Matching the minimum direct gap of KSc2AgO4 (C2/m) to a target value through the strain along [100] under uniaxial stress

The strain along [100] under uniaxial stress at which the minimum direct gap of KSc2AgO4 (C2/m) reaches 2.68 eV, within 0.01 eV, is sought by calculations with PBEsol in Quantum ESPRESSO. No settings other than -3, -1.5, 0, +1.5 and +3 % were considered in the runs.

The search is started at 0 %, which gives 2.76 eV. As the result is too high and its dependence on the setting is not yet known, −3 % is tried as a second point. It yields 2.64 eV. A straight line through the last two runs reaches the target at about −2.0 %. The nearest available setting, −1.5 %, gives 2.69 eV. With this, the tolerance is satisfied. In total, three runs were made.